# Screening crystals of four elements by band gap

This page tracks a search among 14 crystals of four elements. The goal is a band gap of 1.102 eV, give or take 0.200 eV. Candidates are calculated one by one with revPBE in SIESTA 5.4.2. All calculations start from structures relaxed with PBEsol. We list the mean atomic mass of each candidate, which is already known.

```json
[
  {"candidate": "Sc2AlIn2N5", "structure": "R3m", "mean atomic mass (u)": 41.66},
  {"candidate": "ZrHf2Si3O12", "structure": "P1", "mean atomic mass (u)": 40.25},
  {"candidate": "SrCaIr3O8", "structure": "R3m", "mean atomic mass (u)": 64.03},
  {"candidate": "Ba2MnFeO6", "structure": "P4/mmm", "mean atomic mass (u)": 48.14},
  {"candidate": "Si6GeCO16", "structure": "P-4", "mean atomic mass (u)": 21.21},
  {"candidate": "YSc3InN5", "structure": "Cmcm", "mean atomic mass (u)": 40.86},
  {"candidate": "HfNbWC3", "structure": "P3m1", "mean atomic mass (u)": 81.88},
  {"candidate": "SrTi2SnO6", "structure": "P4/mmm", "mean atomic mass (u)": 39.81},
  {"candidate": "GaInCdO4", "structure": "R3m", "mean atomic mass (u)": 51.56},
  {"candidate": "K2LiBiI6", "structure": "Fm-3m", "mean atomic mass (u)": 105.55},
  {"candidate": "AlFeCoNi", "structure": "I4/mmm", "mean atomic mass (u)": 50.11},
  {"candidate": "Sr2HfTiO6", "structure": "Pmm2", "mean atomic mass (u)": 49.76},
  {"candidate": "Lu6ZnInC2", "structure": "P4/mmm", "mean atomic mass (u)": 125.40},
  {"candidate": "AlFe3Co2Ni2", "structure": "I4mm", "mean atomic mass (u)": 53.72}
]
```

For crystals of four elements, earlier results link mean atomic mass and band gap. As the mean atomic mass rises, the band gap usually falls. The choice follows that link. For GaInCdO4, the first candidate, we get 0.816 eV. The value falls short. Ba2MnFeO6 has a lower mean atomic mass, namely 48.14 u. We calculate it and get 0.000 eV. Against expectation, Ba2MnFeO6 lands further from the target. Other factors besides the mean atomic mass play a role. Since the value is too low, we look for a lower mean atomic mass. SrTi2SnO6 has 39.81 u. It gives 1.515 eV. A straight line through the last two results puts the target at a mean atomic mass of about 42.08 u. Of the remaining candidates, Sc2AlIn2N5 comes nearest (41.66 u). It gives 1.042 eV. The result is close enough to the target. So this crystal is the one we wanted.